## Strain along [1-100] under uniaxial stress and the volume per atom of Ti2AlC (P6_3/mmc)

Calculations with HSE06, performed in the unnamed code, are used to determine the strain along [1-100] under uniaxial stress at which Ti2AlC (P6_3/mmc) attains a volume per atom of 13.63 Å³, within 0.02 Å³. The setting can take only the values -3, -2, -1 and 0 %, and no others are available for calculation.

The first run, at -2 %, gives 13.51 Å³.

At this stage the result was too low. It is known that stretching a crystal usually gives it more volume. Accordingly, the search moved to 0 %, where the calculated value was 13.69 Å³.

The straight line through the two most recent points crosses the target at about -0.7 %. A run at -1 %, the nearest available setting, gives 13.60 Å³.

The search ended without a matching setting. The results for -1 % and 0 %, adjacent among the available settings, bracket the target of 13.63 Å³, yet both lie outside the tolerance. The nearest result, 13.60 Å³, belongs to -1 %, and a straight line between the two results reaches the target at approximately -0.7 %.